The aim is to find the pressure at which GaInTe2 (I4/mcm) has a volume per atom of 31.500 Å³, within 0.200 Å³. Each run is a MACE-MPA-0 calculation in MACE. No settings other than 0, 1, 2 and 4 GPa can be run.

Run 1, at 2 GPa: 29.261 Å³. The current value is too low. Since pressure lowers the volume per atom, the next run uses 1 GPa, which gives 30.223 Å³.

The last two results, joined by a straight line, reach the target at about -0.3 GPa. At 0 GPa, the nearest available setting, the result is 31.411 Å³. This meets the target: 0 GPa gives 31.411 Å³.